Among 10 crystals that contain nickel, the task is to find one with an elastic constant C12 of 121.90 GPa, within 7.00 GPa. Candidates were run with LDA in GPAW, one by one. The table lists the formation energy of the candidates, as obtained in earlier calculations.

```
candidate              formation energy (eV/atom)
Mg3Ni (Cu3Au type)                           0.02
TiNiGe (half-Heusler)                       -0.78
Y2Ni2SiTe (R3m)                             -0.89
VGaNi2 (Heusler)                            -0.33
MgNiAs (half-Heusler)                       -0.46
NiW3 (Cu3Au type)                            0.15
MgNi2Sn (Heusler)                           -0.33
Ni3Ru (Cu3Au type)                           0.15
Al2NiCu (P4/mmm)                            -0.47
MgNiP (half-Heusler)                        -0.52
```

Earlier results for crystals that contain nickel show that those with a higher formation energy mostly have a higher elastic constant C12. This guides the choice of the next candidate.

Starting with VGaNi2, the calculated elastic constant C12 is 223.73 GPa. Too high, so we looked for a lower formation energy. The choice is TiNiGe, whose formation energy is -0.78 eV/atom, and the result is 118.67 GPa. This crystal meets the target of 121.90 GPa and is the one we wanted. The search took two runs.